# Setting the density of YPtSb (half-Heusler) by share of Y replaced by Lu

We looked for the share of Y replaced by Lu that brings the density of YPtSb (half-Heusler) to 9.7 g/cm³ (tolerance 0.1 g/cm³), calculating with PBEsol in VASP 6.6.1. Only 0, 25, 50, 75 and 100 % can be used as settings for the runs.

The run at 100 % comes out at 12.1 g/cm³. Starting from an extreme setting gave a value above the target. That leaves only the settings on one side, and 75 % comes next, at 11.5 g/cm³. That step went the right way but not far enough, so we moved on to 50 %, which gives 10.9 g/cm³. Right direction, not far enough: the run at 25 % yields 10.3 g/cm³. Since the last step did not go far enough, we went on to 0 %. It gives 9.7 g/cm³. This is close enough to 9.7 g/cm³, and the search ends after five runs.